## Screening crystals of space group P1 that contain phosphorus by bulk modulus

We calculate the bulk modulus of 10 crystals of space group P1 that contain phosphorus one after another, with SevenNet-0 in SevenNet 0.13.0, until one lands within 2.00 GPa of 143.70 GPa.

The formation energy of each candidate is known from earlier calculations and appears below.

```
candidate      formation energy (eV/atom)
Al4B4Sb2As5P                      -0.0346
Ga3In3As5P                        -0.2789
AlIn3Bi2P2                        -0.0767
Al2In4SbAs4P                      -0.2874
Zn4Sn4Sb2AsP5                     -0.1590
Ga5InAs5P                         -0.3276
Al10GaInP6N6                      -0.6217
Nb4As3P                           -0.6905
Al4B4Sb2AsP5                      -0.1296
Al3GaIn2P2N4                      -0.4557
```

The choice follows a trend seen in earlier results for crystals of space group P1 that contain phosphorus. Those with a higher formation energy mostly have a lower bulk modulus. We start with Al10GaInP6N6. Its bulk modulus comes out as 93.77 GPa. The result falls short of the target. We move to a lower formation energy and pick Nb4As3P (-0.6905 eV/atom), which gives 144.53 GPa. That is within the tolerance, so this crystal is the one sought. The search stops here.